The task is to find which of 16 films that contain phosphorus has an electron affinity of 3.80 eV, within 0.04 eV. The electron affinity is calculated for one candidate at a time with PBE+D3(BJ) in GPAW. Geometries were taken from a prior relaxation with PBEsol.

Values of band gap for the candidates, as obtained in earlier calculations, are collected below.

```json
[
  {"candidate": "InBP2(11-20)", "crystal structure": "R3m", "film": "5.4 Å", "band gap (eV)": 0.203},
  {"candidate": "InP(110)", "crystal structure": "zinc blende", "film": "12.5 Å", "band gap (eV)": 1.132},
  {"candidate": "Al3GaP4(010)", "crystal structure": "Cm", "film": "7.7 Å", "band gap (eV)": 1.926},
  {"candidate": "CdSiP2(11-20)", "crystal structure": "R3m", "film": "7.8 Å", "band gap (eV)": 0.527},
  {"candidate": "GaP(110)", "crystal structure": "zinc blende", "film": "3.8 Å", "band gap (eV)": 1.923},
  {"candidate": "GaAlP2(11-20)", "crystal structure": "P3m1", "film": "7.7 Å", "band gap (eV)": 1.841},
  {"candidate": "Ga3SbAsP(11-20)", "crystal structure": "P3m1", "film": "6.1 Å", "band gap (eV)": 0.245},
  {"candidate": "BP(10-10)", "crystal structure": "wurtzite", "film": "13.8 Å", "band gap (eV)": 0.464},
  {"candidate": "In3As2P(11-20)", "crystal structure": "P3m1", "film": "6.4 Å", "band gap (eV)": 0.498},
  {"candidate": "AlGa2P2N(11-20)", "crystal structure": "P3m1", "film": "3.6 Å", "band gap (eV)": 2.249},
  {"candidate": "Al2GaAs2P(11-20)", "crystal structure": "P3m1", "film": "7.9 Å", "band gap (eV)": 1.127},
  {"candidate": "GaIn2P3(100)", "crystal structure": "I-4m2", "film": "10.1 Å", "band gap (eV)": 0.954},
  {"candidate": "AlInP2(11-20)", "crystal structure": "R3m", "film": "4.0 Å", "band gap (eV)": 2.071},
  {"candidate": "GaInP2(11-20)", "crystal structure": "R3m", "film": "4.0 Å", "band gap (eV)": 1.912},
  {"candidate": "Ga2InAs2P(100)", "crystal structure": "Imm2", "film": "8.1 Å", "band gap (eV)": 1.068},
  {"candidate": "AlP(110)", "crystal structure": "zinc blende", "film": "17.4 Å", "band gap (eV)": 1.142}
]
```

Earlier results for films that contain phosphorus show that those with a larger band gap mostly have a smaller electron affinity. This guides the choice of candidates.

The first candidate is GaP(110), with a calculated electron affinity of 3.57 eV. With the value too low, the next choice is GaAlP2(11-20), whose band gap of 1.841 eV is smaller. The calculation gives 3.79 eV. The result agrees with the target of 3.80 eV within the tolerance, and this crystal is therefore the one that was sought.